HSE06 calculations in VASP 6.6.1 are used to identify, among 13 crystals that contain cadmium, a crystal whose band gap equals 2.5 eV within 0.1 eV. One candidate is calculated at a time. The crystal structures had been relaxed beforehand with PBEsol.

The following table gives the mean atomic mass of each candidate, which is known in advance.

```
candidate              mean atomic mass (u)
ZnCd2Te3 (Cc)                        112.17
Zn3Cd5S8 (Cm)                         63.42
Mg3CdTe4 (Pm)                         86.97
Mg2Cd2Te3Se (C2)                      91.90
CdSnS2 (R-3m)                         73.81
CrCdO4 (I4_1/amd)                     38.07
Cd4Hg2Se3S3 (P3m1)                    98.66
MgCdS2 (I-42d)                        50.21
Cd2SO (P3m1)                          68.22
Cd3TeSe2 (P-3m1)                     103.80
ZnCdGeO4 (Imma)                       44.92
ZnBe3Cd2Te3Se3 (P31m)                 78.08
Cd3N (P-6m2)                          87.81
```

Earlier results for crystals that contain cadmium show that a higher mean atomic mass mostly goes with a smaller band gap, and this trend is used to guide the choice of candidates.

The search begins with Cd3N, for which a band gap of 0.0 eV is calculated.

Since this result is too low, a crystal with a lower mean atomic mass is selected next: CrCdO4, with 38.07 u, which gives 3.5 eV.

From a straight line through the two most recent results, a mean atomic mass of about 52.28 u is expected to meet the target. MgCdS2 (50.21 u) comes closest among those left and gives 3.3 eV.

Since this result is too high, a crystal with a higher mean atomic mass is selected next: Zn3Cd5S8, with 63.42 u, which gives 2.5 eV.

This crystal is therefore the one sought, and the search was ended after four runs.